# Finding the biaxial strain in the (0001) plane that gives ZnO (wurtzite) the wanted strain normal to the plane

We want to find the biaxial strain in the (0001) plane at which ZnO (wurtzite) has a strain normal to the plane of 1.0 %, within 0.1 %. The runs are done with PET-MAD-S 1.6 in UPET. Keep in mind that calculations are available only at -1, -0.5, +0.5 and +1 %, so the answer has to be one of these settings.

We start at +0.5 % and obtain -0.5 %.

So far the result is too low. Recall that a crystal that is stretched in a plane usually gets thinner across it. Following that, we try -1 % next and obtain 1.0 %.

This meets the target of 1.0 % within the tolerance, so no further runs are needed.